### Finding the strain along [0001] under uniaxial stress that gives TiSnPb2O6 (R3m) a wanted volume per atom

The aim is to find the strain along [0001] under uniaxial stress at which TiSnPb2O6 (R3m) has a volume per atom of 13.62 Å³, to within 0.01 Å³. Runs are made with PBE in GPAW. Possible runs are restricted to the settings -1.6, -0.8, 0, +0.8 and +1.6 %.

Starting at +0.8 %, the value comes out as 13.55 Å³.

So far the result is too low. From physics we know that stretching a crystal usually gives it more volume. Following that, the next run is at +1.6 %, which gives 13.62 Å³. With this, the target 13.62 Å³ is met within the tolerance. The search is complete.